Working out the share of P replaced by As needed for a given band gap in Al3Ga2InP6 (Cm)

What we set out to find was the share of P replaced by As that brought the band gap of Al3Ga2InP6 (Cm) to 0.97 eV within 0.03 eV, using PBEsol calculations in VASP. Only the settings 0, 33.3, 66.7, 83.3 and 100 % are admissible for the calculations.

At 100 %, the starting point, the calculation gave 0.82 eV. That first run, at the outermost setting, gave a value that was too low. Nothing lay past it, so we went the other way to 66.7 %, and the result was 1.12 eV. From the last two runs, a linear estimate gave about 83 %. We could not run exactly there, so we took 83.3 % and got 0.98 eV. This result was close enough to the target of 0.97 eV, and the search ended after three runs.